Search over strain along [001] under uniaxial stress for a set volume per atom in Ca3Mn2O7 (Cmcm)

This search looks for the strain along [001] under uniaxial stress giving Ca3Mn2O7 (Cmcm) a volume per atom of 11.309 Å³, with a tolerance of 0.010 Å³. Each run is a PBE calculation in Quantum ESPRESSO. Only -3.6, -2.4, -1.2 and 0 % are on offer as run settings.

A first calculation at -3.6 % comes out at 11.173 Å³.
Current result too low. Physically, stretching a crystal usually gives it more volume. That points towards -2.4 %, which returns 11.242 Å³.
By a linear estimate the target sits at about -1.2 %, so the next run is at the nearest available setting, -1.2 %. Result: 11.313 Å³.
Inside the tolerance, so no further runs are needed. Three runs in all.